I look for the share of Na replaced by Li at which the volume per atom of Na2S3 (Cmc2_1) comes to 19.0 Å³, within 0.1 Å³, using PBEsol in GPAW 26.7.0. I can give results for 0, 25, 50, 75 and 100 % only, since these are the settings at which runs are possible.

The run at 50 % comes first and gives 19.6 Å³. Too high so far. Since a single run does not fix the direction, I run at 0 % as well and get 20.5 Å³.

A linear estimate gives about 83 %. The nearest setting to that is 75 %, where the result is 19.0 Å³. This result is within the tolerance, which ends the search after three runs.